Which of 14 crystals of space group R3m has a band gap of 0.97 eV, within 0.10 eV? I calculate the band gap with HSE06 in VASP, one candidate at a time. For the structures, I used the result of a relaxation with PBEsol done before these runs.

For every candidate, the mean atomic mass is known in advance and given below.

| candidate | mean atomic mass (u) |
|---|---|
| Zn5TeS4 | 58.27 |
| CsLiTaNbO6 | 50.97 |
| ScGaO3 | 32.54 |
| AlIn3Sb3As | 101.46 |
| B4Sb2AsP | 49.08 |
| Mg2Zn2TeSe3 | 67.99 |
| CuSbSeO | 70.07 |
| YInN2 | 57.94 |
| ZnS | 48.72 |
| ZnPb4Te4Se | 148.36 |
| Tl3BiSe3 | 151.29 |
| GaInO3 | 46.51 |
| ZrSi2N4 | 29.06 |
| MgSnSeC | 58.50 |

In earlier results for crystals of space group R3m, the band gap mostly went down when the mean atomic mass went up. This guides the search.

First I calculate CsLiTaNbO6 and get 4.16 eV. Too high, so I move to a higher mean atomic mass and pick ZnPb4Te4Se (148.36 u). The result is 0.56 eV. Since this falls short, the next candidate should have a lower mean atomic mass. I choose AlIn3Sb3As, at 101.46 u, and get 0.75 eV. That is too low, so I take a crystal with a lower mean atomic mass next: CuSbSeO, whose mean atomic mass is 70.07 u. It gives 1.04 eV. With this crystal the search is complete after four runs.